Searching crystals that contain mercury for a target band gap

Among 12 crystals that contain mercury, we look for a band gap of 0.809 eV, give or take 0.100 eV. The candidates are calculated one after another using mBJ in VASP 6.6.1. Structural relaxation was done in a separate step with PBEsol, ahead of these calculations. Here are the candidates together with their known mean atomic mass.

```
candidate	mean atomic mass (u)
Hg2TeSe (P3m1)	151.9
HfHgO3 (R32)	85.4
HgCdSe2 (P-4m2)	117.7
Cd2Hg2Te2SeS (Pmm2)	124.0
Cd3Hg2Se5 (I-4m2)	113.3
ZnHgSeS (P3m1)	94.3
MgHgAs2O7 (C2)	44.2
K2HgO2 (I4/mmm)	62.2
Cd3Hg3SeS5 (Cm)	98.2
ZnCdHgTe3 (P1)	126.9
Cd3HgSe4 (P-43m)	106.7
Zn3Hg3TeSe5 (P31m)	110.0
```

In earlier results for crystals that contain mercury, mean atomic mass and band gap mostly move in opposite directions: a higher mean atomic mass tends to mean a smaller band gap.

1. For HfHgO3, the first candidate, we obtain 1.533 eV.
2. That is too high, so the next candidate should have a higher mean atomic mass: Cd3HgSe4, with 106.7 u. It gives 1.406 eV.
3. Since the result is above the target, we pick a crystal with a higher mean atomic mass, namely Cd2Hg2Te2SeS (124.0 u). It gives 0.760 eV.

With this result within the tolerance, we have found our crystal after three runs in total.